### Search over strain along [010] under uniaxial stress for a target minimum direct gap in Ga3P2N (Cc)

We want to know the strain along [010] under uniaxial stress at which Ga3P2N (Cc) has a minimum direct gap of 1.78 eV, to within 0.01 eV. The runs below were done with HSE06@PBE in GPAW 26.7.0. All crystal structures were first relaxed with PBE, and the calculations were then done on those structures. Results can be looked up for the settings -2.4, -1.6, -0.8 and 0 %, but not for any intermediate setting.

The search begins with a run at 0 %. The result is 1.72 eV. The first run was made at an extreme setting, and the result was below the target. Only one side of the range is left to try. With -0.8 % the value is 1.76 eV. The step helped but did not reach the target, so we continue in the same direction to -2.4 %. The result is 1.82 eV. From a linear estimate based on the last two runs, the target should lie at about -1.33 %. Running at -1.6 %, the closest available setting, gives 1.79 eV. Since this is within the tolerance, the search is complete.